At which thickness of a film with (111) faces does the density of states near the Fermi level of ZrIr3 (Cu3Au type) reach 0.94 states/eV per atom, within 0.01 states/eV per atom? This is determined by calculations with BLYP in SIESTA 5.4.2. The crystal structures had been relaxed with PBE before these calculations. No settings other than 6.9, 9.2, 11.5 and 13.8 Å were considered in the calculations.

The value obtained in the first run, at 6.9 Å, is 1.19 states/eV per atom.

The extreme setting used first gave too high a value. Consequently, only the settings on one side were left to be tried, and the run with 11.5 Å followed, yielding 1.01 states/eV per atom.

The last step was in the right direction but insufficient, so the search is continued at 13.8 Å, where 0.94 states/eV per atom is obtained.

This value lies within the tolerance, so the search was concluded after three runs.